## Biaxial strain in the (001) plane as a means to set the in-plane stress of InCuW2O8 (C2/c)

For InCuW2O8 (C2/c), the in-plane stress is to reach -1.00 GPa, within 0.20 GPa. The biaxial strain in the (001) plane needed for this is found with PBEsol calculations in VASP. Runs are available only at -1, -0.5, +0.5 and +1 %.

At +0.5 %, the first run gives 0.96 GPa.

The next run uses -1 % and gives -2.02 GPa. This choice follows from the last result, which was too high, and from the fact that more stretching needs more tensile stress.

A linear estimate from the last two runs puts the target near -0.49 %. The closest available setting is -0.5 %, which gives -1.00 GPa.

That is within the tolerance, so no further run is needed.

The table that follows summarises the runs. Their order is the order of calculation.

```
strain (%)  in-plane stress (GPa)
0.5                          0.96
-1                          -2.02
-0.5                        -1.00
```